Target elastic constant C11: 267.6 GPa, within 10.0 GPa. Candidates: 13 crystals that contain zirconium. Calculated one by one, PET-OMAD-S, UPET.

Below is the volume per atom for every candidate, taken from earlier calculations.

| candidate | structure | volume per atom (Å³) |
|---|---|---|
| ZrOs | CsCl type | 17.131 |
| ZrPd3 | Cu3Au type | 15.619 |
| Zr3PC | R3c | 17.448 |
| Zr3Hf2N5 | R-3m | 11.620 |
| ZrSi4Ge5 | I-4m2 | 22.463 |
| Zr2Al3In3 | P-4m2 | 19.299 |
| ZrMoN2 | P4/mmm | 10.741 |
| CaZrPN | R3m | 16.377 |
| ZrHf4C5 | R-3m | 12.342 |
| Zr3Ta2Nb2N7 | R3m | 11.012 |
| Zr2Al3Tl3 | P-4m2 | 20.191 |
| Zr2HfCN2 | P3m1 | 11.957 |
| ZrNbC2 | P4/mmm | 11.790 |

We pick using a trend seen before in crystals that contain zirconium. Those with a larger volume per atom mostly have a lower elastic constant C11. The trend is not assumed beyond crystals that contain zirconium. Started with Zr3Ta2Nb2N7. Got 425.4 GPa. Too high. Next comes ZrPd3, whose volume per atom is larger at 15.619 Å³. Its result is 267.0 GPa. This is the crystal we were looking for. The search ends.